I looked for the biaxial strain in the (001) plane at which the mean nearest-neighbour distance of Al8Si3C3 (Cm) reaches 2.1415 Å, within 0.0007 Å, by calculating it with MACE-MPA-0 in MACE. Only 0, +1, +2 and +3 % can be used as settings.

A first run at +1 % results in 2.1370 Å. At this point the result was too low. It is known that stretching a crystal usually moves its atoms apart, so the next run used +3 % and gave 2.1443 Å.

A straight line through the last two runs reaches the target at about +2.2 %. The nearest available setting is +2 %, which gives 2.1416 Å. This meets the target: at +2 %, the value is 2.1416 Å.